Among 13 crystals of space group P4/mmm, I look for one whose maximum zone-centre phonon frequency without LO shift is 458 cm⁻¹ within 20 cm⁻¹. Each candidate gets its own PET-OMat-S calculation in UPET.

I list below the known mean nearest-neighbour distance of the candidates, as obtained in earlier calculations.

| candidate | mean nearest-neighbour distance (Å) |
|---|---|
| TiAlPt2 | 2.69 |
| Mn4In5Ni | 2.83 |
| Mn3Fe3Ni4 | 2.49 |
| Mn3Zn2Ga | 2.64 |
| TaNbMo6 | 2.66 |
| V2GaAgO6 | 2.06 |
| Mn4Ni5Pt | 2.50 |
| SrCoNO2 | 2.07 |
| MoTe3O12 | 1.90 |
| Fe4Co3Pt | 2.47 |
| NiCu2Ru | 2.54 |
| TaAl2Co | 2.72 |
| K2SnPbBr6 | 3.18 |

For crystals of space group P4/mmm, earlier results link a larger mean nearest-neighbour distance to a lower value of maximum zone-centre phonon frequency without LO shift in most cases. I pick candidates with this in mind.

First I calculate TiAlPt2 and get 326 cm⁻¹.

That is too low, so I take a crystal with a smaller mean nearest-neighbour distance next: Mn3Fe3Ni4, whose mean nearest-neighbour distance is 2.49 Å. It gives 274 cm⁻¹.

The result for Mn3Fe3Ni4 moved away from the target, against the rule of thumb, so the mean nearest-neighbour distance is not all that counts. I continue the search. Since the value lies below the target, V2GaAgO6 is chosen for its smaller mean nearest-neighbour distance of 2.06 Å. Its result is 621 cm⁻¹.

The result is above the target. Next is Fe4Co3Pt, with a larger mean nearest-neighbour distance of 2.47 Å, which gives 281 cm⁻¹.

Below the target. A crystal with a smaller mean nearest-neighbour distance comes next, SrCoNO2 with 2.07 Å, giving 464 cm⁻¹.

That matches the target of 458 cm⁻¹ within the tolerance, and I stop after five runs.